# Finding a crystal with a specified mean nearest-neighbour distance among crystals that contain silver

The goal is a crystal with a mean nearest-neighbour distance of 2.8930 Å, within 0.0200 Å. The candidates are 10 crystals that contain silver. We compute them one after another with PBE in GPAW 26.7.0. The following table gives the known mean atomic mass for all candidates.

```
candidate            mean atomic mass (u)
NaLi4Ag3Se4 (P-43m)                    58
Li2Ag (R3m)                            41
InAg2Au (P3m1)                        132
Ti2Al2Cu3Ag (Pm)                       56
Cu3Ag3Sn2 (R3m)                        94
TlCdAg2 (Pmm2)                        133
Cs2GaAgBr6 (Fm-3m)                     92
CuAgF4 (P2_1/c)                        41
Ag2BrF (R-3m)                          79
LaAgSeO (P3m1)                         85
```

Earlier results for crystals that contain silver show that a higher mean atomic mass mostly goes with a larger mean nearest-neighbour distance. This trend guides the choice of candidates.

The search begins with Ti2Al2Cu3Ag. Its mean nearest-neighbour distance is 2.5555 Å. This falls short of the target. The next candidate has a higher mean atomic mass. We choose Cs2GaAgBr6, with 92 u, which yields 2.8942 Å. With this result inside the tolerance, the search identifies this crystal and stops.